## Which of the crystals that contain lithium has the wanted Young's modulus

Among 12 crystals that contain lithium, the question is which has a Young's modulus of 107.6 GPa, within 4.0 GPa. To answer it, candidates are calculated in turn with MACE-MPA-0 in MACE.

Values of the mean nearest-neighbour distance for all candidates, known from earlier calculations, are given here.

```
candidate     structure  mean nearest-neighbour distance (Å)
LiOsPb2O6         Fm-3m                               2.1122
Li4Cd2SiGeO8         Pm                               1.8491
LiIn2Cu3       P6_3/mmc                               2.5567
Li4SnO4            Cmcm                               1.9770
Ca2LiOsO6         Fm-3m                               2.0701
Li4Cu2GeSb        P-4m2                               2.6320
LiAg3Rh2O6         C2/m                               2.0478
Li2ZrMoO6            R3                               1.9686
Li2AlGaO4          C2/m                               1.9912
Li9Si4         P6_3/mmc                               2.5278
LiLaRu2O6          Imm2                               2.0551
RbLiNb2O6            R3                               2.0228
```

To choose among the candidates, we use what earlier results for crystals that contain lithium show: a larger mean nearest-neighbour distance mostly comes with a lower Young's modulus.

First calculated is LiOsPb2O6, and the result is 68.9 GPa. Because this is too low, we try Li2ZrMoO6, which has a smaller mean nearest-neighbour distance (1.9686 Å), and obtain 143.3 GPa. A linear estimate from the last two results places the target near a mean nearest-neighbour distance of 2.0375 Å. The closest remaining candidate is LiAg3Rh2O6, at 2.0478 Å. It gives 97.8 GPa. A linear estimate through the last two results gives a mean nearest-neighbour distance of about 2.0307 Å. Next is RbLiNb2O6, with 2.0228 Å, the closest among the remaining candidates. The result is 48.2 GPa. Contrary to the rule of thumb, RbLiNb2O6 takes the value further from the target. Clearly the mean nearest-neighbour distance is not the only factor, and we go on. Since the result lies below the target, we turn to a crystal with a smaller mean nearest-neighbour distance. This is Li4SnO4, at 1.9770 Å, and it gives 106.3 GPa. This crystal meets the target of 107.6 GPa, and the search stops after five runs.